# A search over crystals of space group Cm that contain sulfur for a given band gap

Calculations with r2SCAN in VASP are used to identify which of 9 crystals of space group Cm that contain sulfur has a band gap of 2.01 eV, to within 0.08 eV. They are done one candidate at a time.

The following table gives the known mean atomic mass of every candidate.

| candidate | mean atomic mass (u) |
|---|---|
| Ta2Nb4S15 | 58 |
| Al3InS6 | 39 |
| Cu2HgPbSeS3 | 89 |
| Mg3SeS2 | 36 |
| Ti5SeS3 | 46 |
| ZnCd2Se2S | 80 |
| Zn4Hg4Se3S5 | 91 |
| MgCd2HgS4 | 72 |
| Hg2TeS | 140 |

The choice is guided by earlier results for crystals of space group Cm that contain sulfur, which show that those with a higher mean atomic mass mostly have a smaller band gap.

Starting with Ti5SeS3, the band gap is found to be 0.00 eV. Since the value lies below the target, Mg3SeS2 follows, with its lower mean atomic mass of 36 u. It yields 3.68 eV. According to a straight line through the last two points, the target lies at a mean atomic mass of about 41 u. The remaining candidate closest to this is Al3InS6 (39 u), giving 1.82 eV. The rule guiding the search and the values computed so far both point to a mean atomic mass from 36 u to 39 u. Every candidate not yet tried lies outside this interval. The search therefore ends after three runs, with Al3InS6 closest at 1.82 eV.